Among 8 beryllium vacancies, a crystal is sought with a defect formation energy of 2.04 eV, within a tolerance of 0.03 eV. The defect formation energy of each candidate is calculated in turn with PBEsol, using GPAW.

The table below lists the maximum shift of a host atom of each candidate, taken from earlier calculations.

```
candidate  crystal structure                                                               defect  max. shift of a host atom (Å)
TaBe12                I4/mmm                          Be vacancy (12-fold site), cell of 25 atoms                           0.08
BeGeAsP                  R3m                                         Be vacancy, cell of 27 atoms                           0.18
CaBe2Ge2              P4/nmm                           Be vacancy (4-fold site), cell of 29 atoms                           0.08
BeGeTeC           I2_12_12_1  Be vacancy, +3% biaxial strain in the (010) plane, cell of 31 atoms                           0.25
Ta2Be                 I4/mcm                                         Be vacancy, cell of 23 atoms                           0.14
TiBe12                I4/mmm                          Be vacancy (10-fold site), cell of 25 atoms                           0.08
MnBe2               P6_3/mmc                           Be vacancy (site 1 of 2), cell of 35 atoms                           0.06
BeCo2Si              Heusler                                         Be vacancy, cell of 31 atoms                           0.02
```

Among beryllium vacancies, a larger maximum shift of a host atom has in earlier results mostly gone together with a higher defect formation energy. The search draws on this tendency. The first candidate is the Be vacancy in BeGeAsP, for which the defect formation energy comes out as 2.18 eV. Since the value exceeds the target, the next candidate should have a smaller maximum shift of a host atom. The choice falls on the Be vacancy in Ta2Be (0.14 Å), which gives 2.04 eV. Accordingly, this is the crystal that was looked for, and no further candidates need be examined.